## Selection of a crystal with a required bulk modulus from crystals that contain indium

This entry records the search for a crystal, among 12 crystals that contain indium, with a bulk modulus of 57.0 GPa, within 4.0 GPa. The bulk modulus is calculated with PBE in VASP 6.6.1, one candidate at a time.

Previous calculations give the following values of the volume per atom for the candidates.

```
candidate	structure	volume per atom (Å³)
Al2GaInAsP3	Pmm2	22.8
GaInPt	half-Heusler	20.5
In2Cd	antifluorite	28.7
AlIn2As2P	P3m1	26.4
ScInCdO4	R3m	14.2
Al2InAsP2	P3m1	23.5
In5SbAsP3	R3m	29.0
AlGaIn2Sb4	Cm	33.3
K2InAgCl6	Fm-3m	28.8
In5Sb3As2	I-4m2	33.7
GaIn3N4	P-43m	14.9
In2AsP	R3m	28.0
```

Previous results for crystals that contain indium suggest that the bulk modulus is mostly lower when the volume per atom is larger, and the candidates are chosen accordingly.

For the first candidate, AlGaIn2Sb4, the calculation yields 41.3 GPa. With the value too low, In5SbAsP3 is chosen next for its smaller volume per atom of 29.0 Å³. The calculation returns 50.7 GPa. A straight line through the last two results puts the target at a volume per atom of about 26.1 Å³. Among the remaining candidates, AlIn2As2P comes nearest, with 26.4 Å³, and it gives 59.0 GPa. The result is within the tolerance, and the search ends with this crystal.